To find the share of As replaced by P for which the effective hole mass of Al3Ga2InAs6 (Cm) equals 0.216 mₑ within 0.007 mₑ, we run a series of PBE calculations in GPAW. We used crystal structures relaxed earlier with PBEsol. The calculations are limited to a fixed set of settings, namely 0, 33.3, 50, 75 and 100 %.

A first calculation at 100 % yields 0.279 mₑ. Next came 50 %, which gave 0.217 mₑ. It was chosen because the first run, made at the outermost setting, had produced a value that was too high, leaving only the settings on one side. This meets the tolerance, and the search ends here, having taken two runs in total.